The question here is at which strain along [001] under uniaxial stress the band gap of SiO2 (rutile) comes to 5.456 eV, to within 0.020 eV. Calculations with PBEsol in VASP are used to find it. We are restricted here to a fixed set of settings, namely -3, -2, -1 and 0 %.

Our starting point is 0 %. There the result is 5.318 eV.

Since the first run sat at an extreme setting and gave too low a value, only one direction is left to search. The next run used -1 %. It gave 5.447 eV.

That lies close enough to the target of 5.456 eV, and the search is complete after two runs.